At which pressure does H5C9SClO (P-1) have a density of 2.002 g/cm³? A deviation of up to 0.020 g/cm³ is accepted. The search uses r2SCAN+D3(BJ) calculations run in the unnamed plane-wave code. The set of accessible settings is limited to 0, 1.5, 3 and 4.5 GPa.

At 4.5 GPa, the first run gives 2.082 g/cm³.

The last result was too high. It follows from physics that pressure raises the density. The search accordingly proceeds to 1.5 GPa. The run gives 1.904 g/cm³.

Drawing a straight line through the last two runs puts the target at about 3.2 GPa. The run is made at 3 GPa, as close as possible. It gives 2.006 g/cm³.

This value is within the tolerance around the target of 2.002 g/cm³. The search is complete after three runs.